To settle which biaxial strain in the (001) plane yields a basal-plane lattice thermal conductivity at 300 K of 9.9 W/(m K) for Ca2ZnN2 (I4/mmm), within 0.2 W/(m K), a series of PET-MAD-S 1.6 calculations was run in UPET 0.3.1. Because runs can only be performed at -0.8, 0, +0.8 and +1.6 %, the question comes down to choosing among these settings.

A first calculation at +1.6 % yields 7.4 W/(m K).

Since the opening run was already at an extreme setting and fell short, the search could only move in one direction from there. It turned next to 0 %, which yields 10.0 W/(m K).

With that, the target of 9.9 W/(m K) is met within the tolerance, and two runs turned out to be enough.